# Step by step: screening crystals of space group Pm for their effective electron mass

Using PBEsol in VASP 6.6.1, we calculate the effective electron mass of one candidate at a time, looking among 10 crystals of space group Pm for one that gives 0.649 mₑ within 0.030 mₑ.

Here is the band gap for each candidate, as found in earlier calculations.

```
candidate      band gap (eV)
MgZn7Se8                1.36
LuY3S3O3                1.97
ScGaIn2N4               0.97
Al2GaBiO6               2.35
MgCd2HgTe4              0.61
Li2H2SO                 3.34
NaLaZn2Cd2P4            0.71
Li4H8IBr2ClO4           4.11
In6AsP5                 0.36
Y2AlBN4                 0.33
```

Earlier results for crystals of space group Pm show that those with a larger band gap mostly have a larger effective electron mass. We can use this to guide our choice.

First up is In6AsP5, for which we obtain 0.032 mₑ. We are below the target, so we go to MgZn7Se8, whose band gap of 1.36 eV is larger. This gives 0.104 mₑ. The result is below the target. Following the rule of thumb, we move to a larger band gap and choose LuY3S3O3 (1.97 eV), which gives 0.839 mₑ. The search is now finished, and it has not found the crystal we were after. From the rule behind the search and the values computed so far, the band gap should fall between 1.36 eV and 1.97 eV. Checking the remaining candidates shows that none of them is in this range. The nearest result came from LuY3S3O3, at 0.839 mₑ.